### The density of LaYC2I2 (Cm) as a function of biaxial strain in the (001) plane: search for the target value

At which biaxial strain in the (001) plane does the density of LaYC2I2 (Cm) come to 5.338 g/cm³, within 0.010 g/cm³? This is answered by PBE+D3(BJ) calculations carried out in VASP 6.6.1. Calculations can be carried out only at 0, +1.2, +2.4 and +3.6 %.

Starting at 0 %, the result is 5.424 g/cm³. It is known that stretching a crystal usually lowers its density. With the current value too high, +1.2 % was therefore chosen next, and 5.336 g/cm³ was obtained. The target of 5.338 g/cm³ is thus met within the tolerance, and the search is concluded after two runs. An exact 5.338 g/cm³ would correspond to about +1.17 %, as interpolated between the runs.